## Control of density in WO3 (ReO3 type) by biaxial strain in the (110) plane

At what biaxial strain in the (110) plane does the density of WO3 (ReO3 type) reach 7.011 g/cm³, within 0.020 g/cm³? Calculations with PBEsol in Quantum ESPRESSO 7.5 are used to answer this. The available settings are limited to -1, 0, +1 and +2 %.

We start at +1 %, which gives 6.889 g/cm³.

The value so far is too low. Since stretching a crystal usually lowers its density, the next setting is -1 %, which gives 7.060 g/cm³.

From a linear estimate through the last two points, the target lies at about -0.4 %. The run at the nearest available setting, 0 %, gives 6.973 g/cm³.

Since 7.011 g/cm³ falls between the results for the neighbouring settings -1 % and 0 %, and neither result is within the tolerance, no setting is accepted. The closest is 0 %, with 6.973 g/cm³. A straight line through both results meets the target at about -0.4 %.